# Finding the biaxial strain in the (11-20) plane that gives GeSn (wurtzite) a chosen maximum zone-centre phonon frequency without LO shift

At what biaxial strain in the (11-20) plane does the maximum zone-centre phonon frequency without LO shift of GeSn (wurtzite) come to 217 cm⁻¹, within 1 cm⁻¹? Calculations with PBE in GPAW 26.7.0 answer this. The available settings are limited to -1.2, 0, +1.2 and +2.4 %.

The first calculation is done at 0 %. It comes out at 227 cm⁻¹. Too high so far. To see which way the value moves, we make a second run at +2.4 %, which gives 217 cm⁻¹. This lies within the tolerance around the target of 217 cm⁻¹, and the search stops after two runs.